Which biaxial strain in the (0001) plane gives Mo2TeSe3 (P3m1) the in-plane stress we want?

I want the in-plane stress of Mo2TeSe3 (P3m1) to come to -1.1 GPa, within 0.2 GPa, and I search for the biaxial strain in the (0001) plane that achieves this with PBE+D3(BJ) calculations in VASP. For this exercise, runs are possible at -1, -0.5, +0.5 and +1 % only.

Starting at +0.5 %, I obtain 1.0 GPa. The value so far is too high. Since more stretching needs more tensile stress, I know which side to search on, and I try -1 % next. It gives -2.1 GPa. The linear estimate from the last two runs is about -0.52 %. I use -0.5 %, the nearest available setting, which gives -1.0 GPa. That is close enough to -1.1 GPa, and the search ends.